Which of 11 crystals of space group P3m1 has a basal-plane lattice thermal conductivity at 300 K of 60.92 W/(m K), within 3.00 W/(m K)? To answer this, we calculated the basal-plane lattice thermal conductivity at 300 K of the candidates one at a time, with PET-MAD-S 1.6 in UPET.

As a starting point, the Debye temperature of each candidate, obtained in earlier calculations, is given in the table below.

| candidate | elastic Debye temperature (K) |
|---|---|
| CdHgS2 | 170.77 |
| Cd4Te2SeS | 175.23 |
| Zn3Hg3Se2S4 | 207.14 |
| Al2SbAs | 317.19 |
| YScInN3 | 579.93 |
| ZnHgS2 | 216.03 |
| Ga2InP3 | 364.36 |
| Si5Sn | 436.73 |
| Al2BAsP2 | 556.75 |
| Al2GaP3 | 488.38 |
| ScIn5N6 | 388.70 |

Within crystals of space group P3m1, earlier results show the Debye temperature and the basal-plane lattice thermal conductivity at 300 K rising together for the most part, with a higher Debye temperature mostly meaning a higher basal-plane lattice thermal conductivity at 300 K, and this informed the order of the search.

Our starting point was Cd4Te2SeS, for which the calculation gave 3.28 W/(m K).

This is too low, so we turned next to a crystal with a higher Debye temperature, namely Al2GaP3, whose Debye temperature is 488.38 K. It gave 57.63 W/(m K).

A straight line through the last two results puts the target at a Debye temperature of about 507.34 K. Of the remaining candidates, Al2BAsP2 comes nearest with 556.75 K, and it gave 64.45 W/(m K).

Taken together, the results so far and the rule that guided the search place the wanted crystal at a Debye temperature between 488.38 K and 556.75 K, yet none of the untried candidates falls in that range, so the search ends here without a match. The closest result was that of Al2GaP3, at 57.63 W/(m K).